The question is at which biaxial strain in the (0001) plane the density of Mg2ZnO3 (P-3m1) reaches 4.80 g/cm³, within 0.01 g/cm³. It is answered by PBEsol calculations in Quantum ESPRESSO. Only the settings -2.4, -1.6, -0.8 and 0 % can be used for the runs.

The first run is made at −1.6 %, and 4.85 g/cm³ is obtained. Because stretching a crystal usually lowers its density, a value that is too high indicates on which side the next setting should lie. The setting 0 % was taken and yielded 4.74 g/cm³. From a straight line through the last two results, the target is expected near −0.87 %. The run is made at −0.8 % and gives 4.79 g/cm³. Since the tolerance is satisfied, the search stops at this point, after three runs.